Target: a lattice parameter b of 4.5161 Å for AlGaIn2Sb4 (R3m), within 0.0200 Å. The setting varied is share of Sb replaced by As, and the lattice parameter b is calculated with PBE using VASP 6.6.1. Only the following settings can be checked: 0, 25, 62.5, 75 and 100 %.

Starting at 0 % yields 4.5478 Å. Too high at the extreme setting means every candidate left lies on one side of it. The next run uses 62.5 % and returns 4.3416 Å.

Between 0 % and 62.5 % the target is crossed. A run at 25 % gives 4.4627 Å. No available setting meets the target. Neighbours 0 % and 25 % bracket 4.5161 Å, yet both miss the tolerance. Closest: 0 %, at 4.5478 Å. Linear interpolation puts the target at about 9 %.